**PtS (P4_2/mmc): search over share of Pt replaced by Pd for a target lattice parameter c**

I want to find the share of Pt replaced by Pd at which the lattice parameter c of PtS (P4_2/mmc) reaches 6.247 Å, within 0.006 Å, using MACE-MPA-0 calculations in MACE. Runs are possible at 0, 25, 50, 75 and 100 % and at no other setting.

The first run, at 50 %, gives 6.218 Å.

That is too low, and one run does not tell me which way to go, so I made a second run at 75 %. It gives 6.246 Å.

This is within tolerance, so the search ends after two runs.